Target: a band gap of 2.469 eV, within 0.040 eV, among 16 films that contain gallium. Each candidate is calculated in turn with PBEsol in VASP 6.6.1. The candidates and their mean nearest-neighbour distance, taken from earlier calculations:

```
candidate,crystal structure,film,mean nearest-neighbour distance (Å)
Ga2RhRu(110),Heusler,4.2 Å,2.584
GaAs(10-10),–,"10 Å, As at the surface",2.423
Sc2GaPd2Sb(110),–,"9 Å, Ga at the surface",2.592
Al2GaInP4(010),Cm,5.9 Å,2.362
Ga3SbAsP(11-20),P3m1,6.1 Å,2.431
Sc3Ga2N5(100),C2/m,13.5 Å,2.066
Ga2In3P5(100),I-4m2,8.0 Å,2.430
Ti3AlGaIn(100),–,"8 Å, In at the surface",2.747
Sc2GaN3(10-10),–,"8 Å, Sc at the surface",2.018
Al3GaSb3P(010),Cm,8.5 Å,2.505
GaNO4(100),I-4,6.8 Å,1.426
GaInBiSb(11-20),R3m,6.8 Å,2.739
GaNi3(111),Cu3Au type,6.1 Å,2.453
Ga3AsP2(100),I-4m2,7.8 Å,2.351
Al2GaP3(11-20),P3m1,5.8 Å,2.339
Al2GaSb3(010),Imm2,13.1 Å,2.659
```

Previous results for films that contain gallium indicate that a larger mean nearest-neighbour distance mostly comes with a smaller band gap. Candidates were chosen with this in mind.

GaNi3(111) is calculated first. Its band gap comes out as 0.000 eV.

The value lies below the target. A smaller mean nearest-neighbour distance is therefore sought, and GaNO4(100), at 1.426 Å, gives 2.455 eV.

This crystal is the one sought, and the search ends.